Biaxial strain in the (001) plane as a control on the volume per atom of Cu3Ag2Se4 (P-43m)

For Cu3Ag2Se4 (P-43m), we search for the biaxial strain in the (001) plane that yields a volume per atom of 21.05 Å³ within 0.01 Å³, running LDA calculations in SIESTA. Runs are available at -1.6, -0.8, 0, +0.8 and +1.6 % and at no other settings.

The search starts at −1.6 %, where the result is 20.91 Å³. The value so far is too low. Since stretching a crystal usually gives it more volume, the search moves to −0.8 %, which gives 20.96 Å³. A straight line through the last two runs reaches the target at about +0.64 %. The nearest available setting is +0.8 %, and it gives 21.05 Å³. This is within the tolerance of the target value, so the search ends.